Goal of this workflow: a uniaxial stress of 2.89 GPa (within 0.60 GPa) for Ba2LaFe3O9 (P-3m1), reached by adjusting the strain along [11-20] under uniaxial stress. Each run is an LDA calculation in VASP. Only the following settings are available for runs: -2, -1, +1 and +2 %.

To begin, we calculate at -2 %. The result is -6.04 GPa. We know that more stretching needs more tensile stress. With the current value too low, the workflow steps to +1 % and obtains 2.75 GPa. Since the value is within the tolerance, the workflow stops at this point.